For Co3NiSi8 (Cmmm), the biaxial strain in the (001) plane is sought at which the density equals 5.070 g/cm³ within a tolerance of 0.007 g/cm³. The calculations use PBEsol in VASP. At settings other than -2.4, -1.6, -0.8 and 0 %, no runs could be done.

The calculation at -2.4 % serves as a starting point and gives 5.212 g/cm³. The current result is too high, and stretching a crystal usually lowers its density. This fixes the side on which the next setting is chosen. At -0.8 % the calculation gives 5.114 g/cm³. A straight line through the last two runs reaches the target at about -0.08 %. The nearest available setting is 0 %, which gives 5.068 g/cm³. With this value the tolerance is met, and the search is complete.